Calculations with TM in VASP were used to determine the strain along [010] under uniaxial stress for which Ag3Sn (Pmmn) reaches a uniaxial stress of 1.33 GPa, within 0.10 GPa. The available runs are restricted to -1.5, -0.75, +0.75 and +1.5 %, and intermediate settings were not computed.

The search began at -0.75 %, where the value is -0.79 GPa. Given that more stretching needs more tensile stress, a value that is too low points toward +0.75 %, and the run there gave 0.84 GPa.

By a linear estimate from the last two results the target lies near +1.20 %, so the next run was at +1.5 %, the closest available, giving 1.26 GPa. This is within the tolerance, which ends the search after three runs.